Task: among 11 crystals of space group I4mm, find one with a Debye temperature of 255 K ± 20 K. Each candidate is calculated separately with SevenNet-l3i5 in SevenNet.

The candidates and their mean nearest-neighbour distances, as obtained in earlier calculations:

| candidate | mean nearest-neighbour distance (Å) |
|---|---|
| Al4CoNiPd2 | 2.556 |
| TaNbVC3 | 2.144 |
| Nb2AlCN2 | 2.077 |
| YScInN3 | 2.283 |
| ZnSn2PbO4 | 2.177 |
| CoNiIrSi6 | 2.344 |
| CoNiRu | 2.499 |
| CoNiMoSi6 | 2.355 |
| BaSrIrO4 | 2.199 |
| Al4CoNiAg2 | 2.567 |
| VWGe | 2.671 |

Guide for the choice: in earlier results for crystals of space group I4mm, the Debye temperature was mostly lower where the mean nearest-neighbour distance was larger.

Starting with TaNbVC3, the Debye temperature comes out at 633 K. Since that is too high, VWGe, with a larger mean nearest-neighbour distance of 2.671 Å, is next. Result: 265 K. This is the crystal that was looked for. Total: two runs.